Which of these 10 films that contain rubidium has an electron affinity of 1.48 eV, within 0.07 eV? To find out, we calculate the electron affinity candidate by candidate, with HSE06@PBE in GPAW. We take the crystal structures as relaxed earlier with PBEsol.

The following table gives the band gap for each candidate, as obtained in earlier calculations.

\begin{tabular}{lrrr}
\hline
candidate & crystal structure & film & band gap (eV) \\
\hline
RbLiS(100) & P4/nmm & 8.7 Å & 3.079 \\
Rb2Se3(110) & Cmc2\_1 & 18.7 Å & 1.596 \\
Cs5RbCl6(10-10) & P-3m1 & 4.2 Å & 4.785 \\
Rb3Sb(0001) & P6\_3/mmc & 11.1 Å & 0.753 \\
Rb2CaH4(001) & I4/mmm & 14.6 Å & 4.157 \\
RbTlO(100) & P4/nmm & 12.7 Å & 0.904 \\
RbTlTe(010) & Pnma & 7.7 Å & 1.597 \\
CsRbCl2(10-10) & P-3m1 & 8.0 Å & 5.792 \\
Rb3Sr3Se2C3O7F3(11-20) & – & 8 Å, Se at the surface & 3.638 \\
RbAuO(110) & I4/mmm & 7.0 Å & 2.897 \\
\hline
\end{tabular}

In earlier results for films that contain rubidium, crystals whose band gap is larger mostly have an electron affinity that is smaller. This gives us a reasonable order in which to try the candidates. Our starting candidate is RbTlO(100). Its electron affinity turns out to be 3.02 eV. This is too high, so we turn to a crystal with a larger band gap: Rb2CaH4(001), whose band gap is 4.157 eV. It gives 0.63 eV. From a linear estimate based on the last two runs, the target should lie at a band gap near 3.000 eV. The closest candidate left is RbLiS(100), with 3.079 eV. Its result is 1.34 eV. A linear estimate gives a band gap of about 2.866 eV. Among the remaining candidates, RbAuO(110) comes closest at 2.897 eV. It gives 1.46 eV. Since this falls within the tolerance, this crystal is the answer, found after four runs.